For Al (fcc), the pressure is sought at which the phonon-limited resistivity at 300 K equals 1.69 μΩ cm within a tolerance of 0.04 μΩ cm. The calculations are done with r2SCAN in the unnamed plane-wave code. The settings for which runs can be made are limited to 0, 3, 6, 9 and 12 GPa. Values between or beyond these cannot be calculated.

A first run is made at 3 GPa. It gives 1.88 μΩ cm. As the value exceeds the target and one point gives no direction, a second calculation is carried out at 9 GPa. It yields 1.48 μΩ cm.

A straight line through the last two runs reaches the target at about 5.8 GPa. The nearest available setting is 6 GPa, which gives 1.66 μΩ cm. The target is reached at 6 GPa, where the result is 1.66 μΩ cm. This required three runs.